Finding a given mean nearest-neighbour distance within crystals of three elements

The aim is to find, among 13 crystals of three elements, one with a mean nearest-neighbour distance of 2.930 Å, within 0.040 Å. Candidates are calculated one by one with rev-vdW-DF2 in Quantum ESPRESSO.

Each candidate's mean atomic mass is known in advance and listed below.

\begin{tabular}{lrr}
\hline
candidate & structure & mean atomic mass (u) \\
\hline
Mo2TeS3 & P-3m1 & 69 \\
PtSbSe3 & C2/m & 111 \\
SrCaBr4 & P4/nmm & 75 \\
ZrTiTe4 & P2/m & 108 \\
Zn3GeO4 & R3m & 42 \\
PbTiO3 & P4mm & 61 \\
InCuSn & I4mm & 99 \\
ReMo3S8 & Pmm2 & 61 \\
MgCdS2 & P-6m2 & 50 \\
Au2Ge2Te5 & P-3m1 & 131 \\
Al2PN & Amm2 & 25 \\
In2SeS & R3m & 85 \\
WMoTe4 & P-3m1 & 132 \\
\hline
\end{tabular}

The choice draws on earlier results for crystals of three elements: there, a higher mean atomic mass usually comes with a larger mean nearest-neighbour distance. The search starts with ZrTiTe4, which gives 2.811 Å. This is too low, so the next candidate has a higher mean atomic mass: Au2Ge2Te5, at 131 u. It gives 2.899 Å. After two runs, Au2Ge2Te5 gives 2.899 Å, meeting the target.